Task: among 12 crystals that contain lithium, find one with an elastic constant C33 of 139 GPa ± 10 GPa. Each candidate is calculated separately with PET-OMat-S in UPET 0.3.1.

Table: mean nearest-neighbour distance of each candidate, from earlier calculations.

```
candidate   structure  mean nearest-neighbour distance (Å)
Li2TaNbO6         R-3                                 2.00
SrLi4        P6_3/mmc                                 3.05
Li3CoF6           R-3                                 1.89
Li2Cd2AsN         R3m                                 2.37
KNaLi2Se2        P4mm                                 2.81
Li3Fe3PdO8       R-3m                                 2.07
LiLa2ZnIn2      P-6m2                                 3.02
Li2TaAsO6        P4/m                                 1.97
Li4InAgGe2       R-3m                                 2.70
LiAu2       CdI2 type                                 2.70
LiYTe2           R-3m                                 3.06
Li2InPTe       P4/mmm                                 2.61
```

In earlier results for crystals that contain lithium, mean nearest-neighbour distances and elastic constants C33 mostly move in opposite directions: a larger mean nearest-neighbour distance, a lower elastic constant C33. The selection follows this trend.

LiAu2 comes first and gives 117 GPa. Since that is too low, Li2InPTe, with a smaller mean nearest-neighbour distance of 2.61 Å, is next. Result: 63 GPa. Against the rule of thumb, the value for Li2InPTe is further from the target. The mean nearest-neighbour distance is clearly not the whole story. Since that is too low, Li3Fe3PdO8, with a smaller mean nearest-neighbour distance of 2.07 Å, is next. Result: 141 GPa. This crystal matches the target value 139 GPa, so the search stops after three runs.